Here we search among 13 crystals that contain zinc for a crystal with a volume per atom of 20.1 Å³, give or take 0.8 Å³. Each candidate is calculated separately with MACE-MPA-0 in MACE. The following table lists the candidates together with their mean atomic mass, which is already known.

```
candidate       structure  mean atomic mass (u)
Zn2CuO3             I-4m2                  40.4
MnZn2Al2Ni3          P4mm                  52.0
MgZnHg2O4            Pmmm                  69.4
Zn4As2S            P4/mmm                  63.3
Ba3ZnP2Se          P4/mmm                  88.3
ZnPbS2               R-3m                  84.2
Mg3Zn2GeO6           P3m1                  31.0
ZnSnO3                R-3                  46.4
LiZnP        half-Heusler                  34.4
MgZn3Cd2O6           P3m1                  45.1
ZnBeS2              P-6m2                  34.6
MgZn2Te3           P6_3mc                  89.6
LiZn3            P6_3/mmc                  50.8
```

A helpful pattern comes from earlier results for crystals that contain zinc: when the mean atomic mass is higher, the volume per atom is mostly larger too. We use this to decide where to look. For MnZn2Al2Ni3, the first candidate, the result is 12.4 Å³. This is too low, so we next try a crystal with a higher mean atomic mass: Zn4As2S, whose mean atomic mass is 63.3 u. It gives 20.0 Å³. This crystal therefore meets the target of 20.1 Å³ within the tolerance, and the search stops after two runs.